At which thickness of a film with (110) faces does the electron affinity of AlAs (zinc blende) reach 4.40 eV, within 0.03 eV? Calculations with PBE+D3 in GPAW answer this. Before these calculations, the structures were relaxed with PBEsol. The choice is limited to 6, 10, 14.1 and 18.1 Å, since these are the only settings at which runs can be made.

Starting at 14.1 Å, the calculation gives 4.51 eV. This lies above the target. To see which way the value moves, a second run is made at 18.1 Å, which gives 4.41 eV. Since this falls within the tolerance, the search is complete after two runs.